The target is a volume per atom of 22.5 Å³ for AgI (zinc blende), within 0.5 Å³. To find the pressure that gives it, runs with PBE in the unnamed code were made. Only the following settings are available for the runs: -2, -1, 0, 1.8, 4.2, 18, 30, 45 and 60 GPa.

Starting at 0 GPa, the calculation yields 36.4 Å³. It is known that pressure lowers the volume per atom. As the current value is too high, the next setting is 18 GPa, and it gives 26.8 Å³.

According to a straight line through the last two runs, about 26.1 GPa should meet the target. The run at 30 GPa, the closest setting, gives 24.5 Å³. Drawing a straight line through the last two results puts the target near 40.4 GPa, so the next run is at 45 GPa. It gives 22.5 Å³. Since the result falls within the tolerance of the target, the search ends.